Target: a longitudinal speed of sound of 8.56 km/s, give or take 0.10 km/s. Candidates: 11 crystals of space group P-3m1 that contain nitrogen. Method: PBEsol in the unnamed plane-wave code, one crystal per run. For each candidate we already have the mean atomic mass:

```json
[
  {"candidate": "Al2InN3", "mean atomic mass (u)": 35.1},
  {"candidate": "Hf3C2N", "mean atomic mass (u)": 95.6},
  {"candidate": "Zr2NbCN2", "mean atomic mass (u)": 52.6},
  {"candidate": "Zr2TiN3", "mean atomic mass (u)": 45.4},
  {"candidate": "Sc5GaN6", "mean atomic mass (u)": 31.5},
  {"candidate": "TiTaN2", "mean atomic mass (u)": 64.2},
  {"candidate": "Ti3C2N", "mean atomic mass (u)": 30.3},
  {"candidate": "ScInN2", "mean atomic mass (u)": 46.9},
  {"candidate": "ZrWN2", "mean atomic mass (u)": 75.8},
  {"candidate": "TiNbN2", "mean atomic mass (u)": 42.2},
  {"candidate": "Zr3C2N", "mean atomic mass (u)": 52.0}
]
```

In earlier results for crystals of space group P-3m1 that contain nitrogen, mean atomic mass and longitudinal speed of sound mostly move in opposite directions: a higher mean atomic mass, a lower longitudinal speed of sound. That tells us where to look.

The first run, for TiTaN2, gives 7.55 km/s. Too low. So next a crystal with a lower mean atomic mass: ScInN2, whose mean atomic mass is 46.9 u. It gives 6.51 km/s. The rule of thumb fails for ScInN2: its result moves away from the target. The mean atomic mass is not the whole story, and we keep going. Since that is too low, we pick a crystal with a lower mean atomic mass, namely Sc5GaN6 at 31.5 u. It gives 9.09 km/s. Linear estimate from the last two results: a mean atomic mass of about 34.7 u. The closest remaining candidate is Al2InN3 (35.1 u). Result: 8.50 km/s. This crystal meets the condition, and the search ends here.